# Search over biaxial strain in the (0001) plane for a wanted minimum direct gap in AlGa4InP6 (R3)

At which biaxial strain in the (0001) plane does the minimum direct gap of AlGa4InP6 (R3) reach 1.47 eV, within 0.03 eV? Answered by PBEsol calculations in VASP 6.6.1. The settings are limited to -2, -1, 0, +1 and +2 %.

Beginning at 0 %: 1.24 eV.

Below target, direction unknown. Second run at +1 %: 1.08 eV.

A straight line through the last two runs reaches the target near −1.4 %. The nearest available setting is −1 %, which gives 1.36 eV.

A straight line through the last two results points to about −1.8 %. −2 % is the nearest setting and gives 1.48 eV.

That meets the target of 1.47 eV within tolerance after four runs. Search complete.

The runs described above are listed below in the order they were made.

| strain (%) | minimum direct gap (eV) |
|---|---|
| 0 | 1.24 |
| 1 | 1.08 |
| −1 | 1.36 |
| −2 | 1.48 |